At what biaxial strain in the (0001) plane does the mean nearest-neighbour distance of MgZnTe2 (P3m1) reach 2.735 Å, within 0.001 Å? Calculations with PET-OMat-S in UPET 0.3.1 answer this. Only a limited set of settings is available. It consists of -1, 0, +1 and +2 %.

At 0 %, the first run gives 2.716 Å. Here the result is too low. It is known that stretching a crystal usually moves its atoms apart. Following this, we try +1 %. It yields 2.726 Å.

The linear estimate from the last two runs is +1.9 %. Nearest to that is +2 %, which gives 2.735 Å. It meets the tolerance. In total the search took three runs.